### Finding the share of Zn replaced by Cd that gives MgZn2TeSe2 (Cmc2_1) the wanted lattice parameter b

Using VASP with r2SCAN, I searched for the share of Zn replaced by Cd at which the lattice parameter b of MgZn2TeSe2 (Cmc2_1) comes to 21.98 Å, within 0.06 Å. The runs are limited to the following settings: 0, 25, 50, 75 and 100 %.

Starting point 75 %, result 22.44 Å. Above target. To see which way to go, the next run is at 100 %, with 22.83 Å.

The last two runs, joined by a straight line, hit the target at roughly 46 %. 50 % is the nearest setting I can use, and it gives 22.15 Å. Right direction, not far enough yet. Going on to 25 % gives 22.01 Å. Close enough to the target of 21.98 Å. Done after four runs.